### Picking out one of the crystals of space group C2/c that contain nitrogen by its formation energy

Out of 13 crystals of space group C2/c that contain nitrogen, which one has a formation energy of −1.226 eV/atom within 0.050 eV/atom? Candidates are calculated one at a time with r2SCAN in VASP to answer this. Here are the values of mean nearest-neighbour distance for the candidates, all from earlier calculations:

```
candidate,mean nearest-neighbour distance (Å)
Mg3Al2N4,1.97
Zn3Al2N4,1.87
Sc3Ga2InN6,2.18
BaN2,1.70
ZrTi2N3,2.14
YSc2N3,2.27
Sc3GaN4,2.19
YIn2N3,2.32
Sc2Al2InN5,2.10
YGa2N3,2.09
Y3InN4,2.40
SrSe2C2N2,1.57
YAl2N3,2.02
```

Among crystals of space group C2/c that contain nitrogen, earlier results indicate that a larger mean nearest-neighbour distance usually goes with a lower formation energy. That trend is used to guide the search. Starting with YAl2N3, the calculation gives −1.400 eV/atom. That is too low, so the next candidate should have a mean nearest-neighbour distance that is smaller: Mg3Al2N4, with 1.97 Å. It gives −1.200 eV/atom. This crystal fits the requirement, so no further candidates need to be checked.